We search 13 films with (10-10) faces for a surface energy of 0.74 J/m², within 0.08 J/m². One candidate is calculated at a time, with PBE in the unnamed plane-wave code.

The table lists the mean nearest-neighbour distance of each candidate from earlier calculations.

```
candidate,crystal structure,film,mean nearest-neighbour distance (Å)
TiTaN2(10-10),P-3m1,7.6 Å,2.1103
SiGe2Pb3C6(10-10),P31m,15.6 Å,2.0085
Cd6TeSe2S3(10-10),P31m,6.5 Å,2.5528
ZrHf5N6(10-10),P-62m,9.5 Å,2.1860
NbC(10-10),NiAs type,5.4 Å,2.1493
LiZrTa(10-10),P6_3/mmc,4.1 Å,2.8299
NaHg2(10-10),P6/mmm,13.4 Å,3.1442
MgAl(10-10),R-3m,8.8 Å,2.8746
InSn(10-10),NiAs type,12.0 Å,3.0643
NiMoP2(10-10),P6_3/mmc,8.7 Å,2.3166
GaAs(10-10),wurtzite,7.0 Å,2.4381
Mg6Te2SeS3(10-10),P31m,19.2 Å,2.5108
AlNi(10-10),R-3m,8.7 Å,2.4028
```

The choice follows a trend seen in earlier results for films with (10-10) faces. When the mean nearest-neighbour distance is larger, the surface energy is mostly lower. First candidate: InSn(10-10). Result: 0.27 J/m². Too low. We pick a candidate with a smaller mean nearest-neighbour distance, LiZrTa(10-10) (2.8299 Å). The result is 1.29 J/m². A linear estimate from the last two results gives a mean nearest-neighbour distance of about 2.9563 Å. The closest remaining candidate is MgAl(10-10), at 2.8746 Å. The result is 0.72 J/m². The search is complete. This is the crystal it was looking for.